# Search over biaxial strain in the (0001) plane for a chosen mean nearest-neighbour distance of TaMoSe2S2 (P-6m2)

Using r2SCAN+D3(BJ) in VASP, I search for the biaxial strain in the (0001) plane that gives TaMoSe2S2 (P-6m2) a mean nearest-neighbour distance of 2.484 Å, with a tolerance of 0.001 Å. Calculations can be run at -1.6, -0.8, 0, +0.8 and +1.6 %, but not at values in between or beyond these.

At 0 %, the first calculation yields 2.496 Å.

So far the result has been too high. Stretching a crystal usually moves its atoms apart, which is why I chose -0.8 % for the next run. The result was 2.490 Å.

Drawing a straight line through the last two points, I expect the target at about -1.60 %. The run at -1.6 %, the nearest setting, gives 2.484 Å.

The search is complete after three runs, as the result falls within the tolerance.